## Screening films that contain germanium by minimum direct gap

The question is which of these 8 films that contain germanium has a minimum direct gap of 0.77 eV, within 0.10 eV. The minimum direct gap is calculated with PBE+D3 in CP2K 2026.2, one candidate at a time.

Here is the mean nearest-neighbour distance of each candidate, taken from earlier calculations:

| candidate | crystal structure | film | mean nearest-neighbour distance (Å) |
|---|---|---|---|
| GeO2(001) | P4_12_12 | 7.2 Å | 1.7280 |
| Ge3N4(0001) | P6_3/m | 7.7 Å | 1.8154 |
| Si2GeSnC2(11-20) | P3m1 | 3.5 Å | 1.9298 |
| Si2Ge3C(100) | Imm2 | 3.6 Å | 2.1208 |
| SiGeO4(010) | Pc | 10.2 Å | 1.6547 |
| GeSnO4(010) | Cmmm | 10.0 Å | 1.9599 |
| Ge2SnPb(11-20) | P3m1 | 8.9 Å | 2.7156 |
| BaGeF6(11-20) | R-3m | 3.7 Å | 1.9542 |

The choice follows a trend seen in earlier results for films that contain germanium: those with a larger mean nearest-neighbour distance mostly have a smaller minimum direct gap. I started with BaGeF6(11-20) and got a minimum direct gap of 5.73 eV. That is too high, so the next pick has a larger mean nearest-neighbour distance: Ge2SnPb(11-20), with 2.7156 Å. It gives 0.58 eV. Too low. The next candidate is Si2Ge3C(100), whose mean nearest-neighbour distance is smaller at 2.1208 Å, and it gives 0.25 eV. Si2Ge3C(100) broke the rule of thumb and moved the result away from the target, so more than the mean nearest-neighbour distance is involved. The search continues. Since the value falls short, a candidate with a smaller mean nearest-neighbour distance comes next. That is GeSnO4(010) (1.9599 Å), which gives 0.67 eV. This is close enough to 0.77 eV, and the search ends here after four runs.